## Setting share of Ta replaced by Nb to reach a chosen density in TaN (WC type)

This brief records a search for the share of Ta replaced by Nb that brings the density of TaN (WC type) to 12.48 g/cm³, to within 0.30 g/cm³, using PBE as implemented in GPAW. Calculations are available only at the following settings: 0, 33.3, 66.7 and 100 %.

Starting at 100 %, the value obtained is 8.17 g/cm³. An extreme setting was used for the first run, and the resulting value fell short of the target. The remaining settings all lie on one side of it. Of these, 33.3 % came next and gave 12.60 g/cm³. This lies within the tolerance, and the search ends here. Interpolation between the calculated points gives about 35.1 % for a value of exactly 12.48 g/cm³.